## Finding the biaxial strain in the (001) plane that gives AlAs (zinc blende) its desired mean nearest-neighbour distance

At which biaxial strain in the (001) plane does the mean nearest-neighbour distance of AlAs (zinc blende) reach 2.4547 Å, within 0.0009 Å? Calculations with PBEsol+D3 in GPAW are used to answer this question. Within this study, a crystal can be computed at 0, +0.75, +1.5 and +2.25 % only.

The first run, at +1.5 %, gives 2.4606 Å. It is well established that stretching a crystal usually moves its atoms apart. As the current result was too high, the setting 0 % was the sensible next choice, and it returned 2.4491 Å. A linear estimate from the two most recent results points to roughly +0.73 %. The closest setting that can be used is +0.75 %, and it yields 2.4548 Å. With this result inside the tolerance, the search is complete after three runs.